Which of these 10 crystals that contain arsenic has a density of 3.78 g/cm³, within 0.07 g/cm³? I calculate the density one candidate at a time, with PBEsol+D3(BJ) in GPAW 26.7.0. Each candidate with its known mean atomic mass:

| candidate | mean atomic mass (u) |
|---|---|
| AlAs (wurtzite) | 51 |
| Al2BAsP2 (I-4m2) | 34 |
| AlGaIn2AsP3 (Cm) | 62 |
| Al2GaAs3 (I-4m2) | 58 |
| InAs (wurtzite) | 95 |
| GaAs (wurtzite) | 72 |
| Al2InAs3 (I-4m2) | 66 |
| AlGaIn2As4 (P-42m) | 78 |
| In2AsP (Pmn2_1) | 84 |
| AlBAsN (P-6m2) | 32 |

I rely on a trend seen in earlier results for crystals that contain arsenic: a higher mean atomic mass usually means a higher density.

1. First candidate: AlBAsN. Result: 3.60 g/cm³.
2. Too low a result was obtained, and the next candidate, Al2BAsP2, was picked for its higher mean atomic mass of 34 u. Its result is 3.17 g/cm³.
3. The result for Al2BAsP2 moved away from the target, against the rule of thumb. So the mean atomic mass is not all that counts. I continue. A higher mean atomic mass is sought because the last value is too low. The candidate AlAs (51 u) is taken and gives 3.79 g/cm³.

That matches 3.78 g/cm³, so the search ends here.